### LaRu4Sb12 (Im-3): control of the mean nearest-neighbour distance by variation of the strain along [001] under uniaxial stress

Calculations with r2SCAN, performed in VASP 6.6.1, are used to find the strain along [001] under uniaxial stress that brings the mean nearest-neighbour distance of LaRu4Sb12 (Im-3) to 2.6813 Å within 0.0005 Å. Runs are possible at -0.75, 0, +0.75 and +1.5 % only, and no other settings were considered.

A first run at 0 % gives 2.6790 Å. The last value was found to be too low. This points to the side of +1.5 %, because stretching a crystal usually moves its atoms apart, and a value of 2.6833 Å was obtained with that setting.

A linear estimate from the last two runs places the target at about +0.80 %. The calculation is therefore performed at +0.75 %, the closest available setting, and yields 2.6810 Å. This result meets the target within the tolerance. The search was accordingly concluded, three runs having been made in all.